Our task is to find a crystal. It should have a Grüneisen parameter of 0.964, within 0.030. The candidates are 11 crystals of space group P-43m that contain nitrogen, and we calculate them one by one with PET-OMAD-S in UPET 0.3.1. The next table shows one known value per candidate. It is the shear modulus, taken from earlier calculations.

```
candidate,shear modulus (GPa)
Ga4AsN3,67.5
Ga4PN3,78.5
B4AsN3,206.2
B4As3N,135.5
In4SbN3,31.0
Al4P3N,52.0
Ga4P3N,55.7
Al4PN3,71.6
Ga4SbN3,58.0
ScB3N4,131.8
AlB3N4,228.2
```

Here is a useful pattern from earlier results. Among crystals of space group P-43m that contain nitrogen, the Grüneisen parameter is mostly larger when the shear modulus is higher. This guides the search.

The search starts at Al4P3N. There the Grüneisen parameter is 0.454. The value lies below the target. The next candidate should have a higher shear modulus. B4As3N has 135.5 GPa, and it gives 0.958. This crystal is the one we wanted. The search ends after two runs.